## TiTaN2 (Imm2): finding the biaxial strain in the (010) plane that gives the wanted volume per atom

The task: find the biaxial strain in the (010) plane at which TiTaN2 (Imm2) has a volume per atom of 10.9 Å³, within 0.1 Å³. We use PET-OMat-S in UPET 0.3.1 for each run. Only a fixed set of settings can be run: 0, +1, +2 and +3 %.

The first run, at 0 %, gives 10.4 Å³. With the value too low, we look to what we know: stretching a crystal usually gives it more volume. This points to +2 %, which gives 10.7 Å³. A straight line through the last two points meets the target at roughly +3.3 %. So we try +3 % next. The result is 10.9 Å³. The search ends here, after three runs, since this result meets the target within the tolerance.